## Shear strain between [001] and [110] needed to reach a target minimum direct gap for MgO (rock salt)

Goal: find the shear strain between [001] and [110] at which MgO (rock salt) has a minimum direct gap of 4.58 eV within 0.01 eV, using PBEsol calculations in Quantum ESPRESSO. Runs are possible only at 0, +1.5, +3 and +4.5 %.

The search begins at 0 %, with a result of 4.63 eV.

Too high: that was the outcome of the first run, made at the end of the available range. With the search now confined to one side, +3 % is tried next and gives 4.51 eV.

A straight line through the last two runs reaches the target at about +1.2 %. The nearest available setting, +1.5 %, gives 4.58 eV.

The target of 4.58 eV is met within the tolerance, and the search is complete after three runs.

All runs described above are listed below in the order in which they were made.

```json
[
  {"strain (%)": 0, "minimum direct gap (eV)": 4.63},
  {"strain (%)": 3, "minimum direct gap (eV)": 4.51},
  {"strain (%)": 1.5, "minimum direct gap (eV)": 4.58}
]
```